## Si3SnO8 (C2/m): finding the share of Si replaced by Hf that gives the wanted lattice parameter b

To find the share of Si replaced by Hf at which the lattice parameter b of Si3SnO8 (C2/m) comes to 5.99 Å (within 0.04 Å), I ran PBE calculations in Quantum ESPRESSO 7.5. Settings other than 0, 33.3, 66.7 and 100 % could not be run, so only those values are covered.

I began at 66.7 % and got 6.24 Å.

To see which way to go from a value that is too high, a second run at 100 % is needed. It gives 6.47 Å.

Drawing a straight line through the last two points puts the target near 31 %. At 33.3 %, the closest setting available, the result is 6.01 Å.

With that, the target is met within tolerance and no further runs are needed.